## Searching over share of Ga replaced by Al for a target mean nearest-neighbour distance in GaCuO2 (R-3m)

For GaCuO2 (R-3m), we look for the share of Ga replaced by Al that gives a mean nearest-neighbour distance of 1.873 Å (within 0.001 Å). Calculations with LDA in CP2K will tell us. Our choice is limited to 0, 33.3, 66.7 and 100 %. Any other setting is outside what we can compute.

Run one, at 100 %, gives 1.858 Å. We started at the extreme setting. The value was too low. So we can only move in one direction, and 66.7 % comes next. It gives 1.863 Å. A linear estimate from the last two runs puts the target near 0 %. We take the closest setting we have, 0 %. The result is 1.873 Å. This is close enough to the target of 1.873 Å. We stop here.